For ZrHf2S6 (C2/m), we look for the biaxial strain in the (001) plane that gives a band gap of 0.82 eV (within 0.01 eV). Calculations with PBE+D3(BJ) in VASP 6.6.1 will tell us. We can only run the calculation at a fixed set of settings. These are -1, -0.5, 0, +0.5 and +1 %.

We start at -0.5 %. The result is 0.74 eV. We are too low, and one point says nothing about the slope. Next we run at 0 %, and get 0.77 eV. Fit a straight line to the last two points. The target falls at roughly +0.83 %. So we run at +1 %, the nearest setting. We get 0.82 eV. This is close enough to the target of 0.82 eV. We stop here.